The goal is a volume per atom of 12.451 Å³ for Zr3Al3C5 (P6_3/mmc), within 0.010 Å³. We vary the strain along [0001] under uniaxial stress and calculate with r2SCAN in the unnamed code. Calculations are available only at 0, +1, +2 and +3 %.

Run one uses 0 % and gives 12.198 Å³. The current result is too low. It is known that stretching a crystal usually gives it more volume. The search therefore moves to +1 %, which gives 12.280 Å³.

Drawing a straight line through the last two results points to about +3.1 %. At the nearest setting, +3 %, the result is 12.447 Å³. It matches the target of 12.451 Å³ within the tolerance. No further runs are needed.